Which of 11 crystals with the antifluorite structure has a maximum zone-centre phonon frequency without LO shift of 273.66 cm⁻¹, within 8.00 cm⁻¹? Candidates were calculated one after another with PBEsol in Quantum ESPRESSO 7.5. Values of the volume per atom from earlier calculations are available for all candidates and are collected in the table below.

| candidate | volume per atom (Å³) |
|---|---|
| V2Co | 13.69 |
| Pd2Si | 15.09 |
| Ca2C | 19.91 |
| Mg2Ge | 21.45 |
| Ti2Co | 15.62 |
| Na2S | 22.95 |
| In2Sn | 29.30 |
| In2Ge | 25.63 |
| In2Pd | 21.31 |
| Pt2Si | 15.20 |
| Sn2C | 20.38 |

In earlier results for crystals with the antifluorite structure, those with a larger volume per atom were mostly found to have a lower maximum zone-centre phonon frequency without LO shift, and the candidates were selected accordingly.

For Na2S, the first candidate, the calculated maximum zone-centre phonon frequency without LO shift is 205.08 cm⁻¹. With the value below the target, we turned to Ca2C, whose volume per atom is smaller at 19.91 Å³, giving 253.06 cm⁻¹. The result falls short of the target. Moving to a smaller volume per atom, we calculated Pt2Si (15.20 Å³) and obtained 336.66 cm⁻¹. Next, Ti2Co was chosen for its larger volume per atom of 15.62 Å³, since the previous value was too high. It yields 274.26 cm⁻¹. This crystal is therefore the one sought, and the search ended after four runs.